Sought is a crystal among 13 crystals of four elements whose formation energy is -0.56 eV/atom (within 0.10 eV/atom). Candidates are calculated one after the other with LDA, using Quantum ESPRESSO.

The volume per atom of each candidate, known from earlier calculations, is listed in the table below.

\begin{tabular}{lr}
\hline
candidate & volume per atom (Å³) \\
\hline
AlCu2BSe4 (I-4) & 18.3 \\
Ba2FeCoO6 (Fm-3m) & 11.4 \\
HfNb2CN2 (P3m1) & 10.8 \\
ZrHf2Nb3N6 (P3m1) & 10.8 \\
La2AlRuO6 (Fm-3m) & 11.1 \\
B3SbAsP (P3m1) & 14.0 \\
TaAlCoRu (P4mm) & 13.3 \\
Sr2CaRu3O9 (Cmmm) & 11.5 \\
K2SnAs2S6 (P-3) & 24.1 \\
Al2GaSbN2 (P3m1) & 15.0 \\
YScInN3 (P3m1) & 12.3 \\
TiAgIrRu (P3m1) & 14.5 \\
KLi4NbO5 (P-1) & 10.2 \\
\hline
\end{tabular}

Earlier results for crystals of four elements show that those with a larger volume per atom mostly have a higher formation energy. This was used to guide the choice of candidates.

1. The search is started with La2AlRuO6. Its formation energy is found to be -3.05 eV/atom.
2. The value lies below the target, and a candidate with a larger volume per atom is taken: AlCu2BSe4 (18.3 Å³), which gives -0.36 eV/atom.
3. Since the value is too high, a smaller volume per atom is looked for. Al2GaSbN2 (15.0 Å³) is chosen and gives -0.63 eV/atom.

This crystal is therefore the one that was sought, and the search ends after three runs.